At what biaxial strain in the (010) plane is the volume per atom of CaCO3 (Pnma) equal to 13.061 Å³, within 0.020 Å³? We settle this with PBE calculations in VASP 6.6.1. Only the settings -1, 0, +1 and +2 % can actually be computed here.

We start at 0 % and get 12.906 Å³.

So far the result is too low. We know that stretching a crystal usually gives it more volume. That points us to +1 %, and this run gives 13.072 Å³.

That meets the target, so we stop after two runs.